Which of the films that contain cobalt has the net spin moment per atom we want

Which of 12 films that contain cobalt has a net spin moment per atom of 0.864 μB, to within 0.080 μB? To find out, the net spin moment per atom is calculated for one candidate at a time with PBE in GPAW with local orbitals.

Here are the candidates alongside their density of states near the Fermi level, as found in earlier calculations.

```
candidate	crystal structure	film	DOS within 0.2 eV of the Fermi level (states/eV per atom)
CoCu3(110)	Fm-3m	6.1 Å	0.99
MnGaCo2(110)	Heusler	4.0 Å	1.26
FeCo3(110)	P4/mmm	3.5 Å	1.22
CoRu2Sn(110)	Heusler	8.8 Å	1.64
Al2CoRh(110)	P4/mmm	6.2 Å	0.57
Co3Cu(111)	Cu3Au type	4.1 Å	0.95
CoCu2(001)	I4/mmm	11.2 Å	0.92
FeCo(010)	Cmmm	4.0 Å	0.91
FeCoB2(010)	Amm2	4.3 Å	0.91
Co3Se4(001)	C2/m	5.4 Å	0.88
FeCo2(0001)	P-3m1	12.3 Å	1.24
Co2Si(010)	Pnma	7.4 Å	0.95
```

For films that contain cobalt, past results indicate that the density of states near the Fermi level and the net spin moment per atom tend to rise together. A higher density of states near the Fermi level therefore points to a larger net spin moment per atom, which informs the next choice.

We start with FeCo3(110), which gives 2.134 μB. The last result is too high. Going to a lower density of states near the Fermi level means Co3Se4(001), with 0.88 states/eV per atom, and its result is 0.176 μB. A straight line through the last two points suggests a density of states near the Fermi level near 1.00 states/eV per atom. Of those left, CoCu3(110) (0.99 states/eV per atom) comes closest, and yields 0.425 μB. That brings the search to a close, empty-handed. Both the rule used to pick candidates and the results in hand indicate that the crystal sought would have a density of states near the Fermi level in the range from 0.99 states/eV per atom to 1.22 states/eV per atom. There is, though, no candidate yet to be tried within that range. Across all three runs, the nearest figure was 0.425 μB, for CoCu3(110).